# Biaxial strain in the (001) plane required for a target maximum zone-centre phonon frequency without LO shift in Ba2ZnHgO4 (P4/mmm)

At which biaxial strain in the (001) plane does the maximum zone-centre phonon frequency without LO shift of Ba2ZnHgO4 (P4/mmm) come to 593 cm⁻¹, within 1 cm⁻¹? Calculations with MACE-MPA-0 in MACE 0.3.16 are used to answer this. Results can be obtained for -2, -1, 0, +1 and +2 %, and for no setting in between or beyond.

Starting at 0 %, the result is 596 cm⁻¹. The result lies above the target. With only one run the trend is unknown, so +2 % is tried next and gives 601 cm⁻¹. The linear estimate from the last two runs is about -1.2 %. The closest setting that can be run is -1 %, and it gives 593 cm⁻¹. With this result the target of 593 cm⁻¹ is met within the tolerance, after three runs in total.